Controlling the mean nearest-neighbour distance of TiSi (Cmmm) with the strain along [001] under uniaxial stress: a worked exercise

We want the strain along [001] under uniaxial stress at which TiSi (Cmmm) has a mean nearest-neighbour distance of 2.624 Å. A deviation of up to 0.001 Å is acceptable. The calculations use PBE in VASP 6.6.1. The calculations are limited to the settings -2.4, -1.6, -0.8 and 0 %.

The first run is at 0 %. It gives 2.632 Å.

Physics helps here: stretching a crystal usually moves its atoms apart. The current value is too high. So we move to −0.8 %. Its result is 2.624 Å.

That completes the search. The answer is −0.8 %, with a value of 2.624 Å, after two runs.